Search for the thickness of a film with (010) faces at which VWO4 (Cmmm) reaches a set density of states near the Fermi level

Using Quantum ESPRESSO with PBE, I determine at which thickness of a film with (010) faces the density of states near the Fermi level of VWO4 (Cmmm) is 0.44 states/eV per atom, to within 0.01 states/eV per atom. The set of settings I can compute is fixed to 3.4, 6.9, 10.3 and 13.7 Å, and no other setting can be checked.

I begin with a run at 6.9 Å and obtain 0.48 states/eV per atom.

With the value above the target and only one run done, I probe at 13.7 Å. The result is 0.44 states/eV per atom.

That meets the target of 0.44 states/eV per atom within the tolerance, and the search ends after two runs.